# Which biaxial strain in the (110) plane gives Al2Pt (antifluorite) the wanted volume per atom

At which biaxial strain in the (110) plane does the volume per atom of Al2Pt (antifluorite) come to 17.393 Å³, within 0.020 Å³? This was answered with PBEsol calculations in the unnamed plane-wave code. Runs were possible only at 0, +1.5, +3 and +4.5 %.

Run 1 was made at +4.5 % and gave 17.445 Å³. The value so far was too high. Since stretching a crystal usually gives it more volume, the next run used +1.5 %, which gave 17.280 Å³.

The last two results, joined by a straight line, pointed to about +3.6 %. The nearest setting was +3 %, which gave 17.381 Å³. The tolerance was met at this point, and the search for 17.393 Å³ was complete.

All runs described above are listed below in the order in which they were made.

| strain (%) | volume per atom (Å³) |
|---|---|
| 4.5 | 17.445 |
| 1.5 | 17.280 |
| 3 | 17.381 |